We go through 10 crystals that contain indium one at a time, computing the band gap with LDA in GPAW 26.7.0, until one lands within 0.1 eV of 1.6 eV. The structures come from an earlier relaxation with HSE06, a different method from the one used here.

Each candidate comes with a known mean atomic mass, as follows:

```
candidate	structure	mean atomic mass (u)
InAu2BS4	I-4	81
Y3InO6	R3	48
AgInTe2	I-42d	119
NbInO4	P2/c	45
AlInAs2	P3m1	73
Ga3In2As5	Imm2	81
In2S3	R-3c	65
YIn3O6	R3	53
Na2InH4IO4	P4/nmm	30
In2SeS4	I4/m	62
```

For crystals that contain indium, earlier results link a higher mean atomic mass to a smaller band gap in most cases. That guides which candidate comes next.

First candidate: YIn3O6. Its band gap comes out at 2.0 eV. We need a lower value and turn to In2SeS4, with a higher mean atomic mass of 62 u. It returns 1.6 eV. This crystal fits 1.6 eV, so the search closes after two runs.